In this example we had 10 crystals that contain gallium and wanted to find one with a Young's modulus of 55 GPa, within 4 GPa. We calculated the Young's modulus with MACE-MPA-0+D3(BJ) in MACE, one candidate at a time. Earlier calculations had given us the mean nearest-neighbour distance for each candidate. The table below lists them.

| candidate | mean nearest-neighbour distance (Å) |
|---|---|
| Ga2BiN3 (P3m1) | 2.050 |
| Al2GaInN4 (P-4m2) | 1.937 |
| Al4Ga2As3P3 (Pm) | 2.380 |
| ScGaO3 (P3m1) | 1.933 |
| AlGaCu2O4 (Pnnm) | 1.884 |
| GaIn5N6 (P3m1) | 2.112 |
| YAl2Ga2InN6 (P1) | 1.949 |
| AlGa2AsP2 (P3m1) | 2.368 |
| AlGa2In2Sb5 (R3m) | 2.700 |
| AlGa2InSbP3 (Pm) | 2.418 |

Among crystals that contain gallium, a larger mean nearest-neighbour distance had mostly gone together with a lower Young's modulus in earlier results. This pattern helped us decide which candidate to try. Our first calculation was for Ga2BiN3, which gave 105 GPa. The result was above the target. We therefore picked AlGa2AsP2, with a larger mean nearest-neighbour distance of 2.368 Å, and got 106 GPa. With AlGa2AsP2 the value went the wrong way, even though the rule of thumb said otherwise. The mean nearest-neighbour distance was clearly not the only factor. We kept searching. We were above the target. Following the rule of thumb, we tried AlGa2InSbP3, whose mean nearest-neighbour distance of 2.418 Å is larger. The result was 77 GPa. We were above the target. Following the rule of thumb, we tried AlGa2In2Sb5, whose mean nearest-neighbour distance of 2.700 Å is larger. The result was 56 GPa. This was the crystal we had been looking for, so the search stopped here.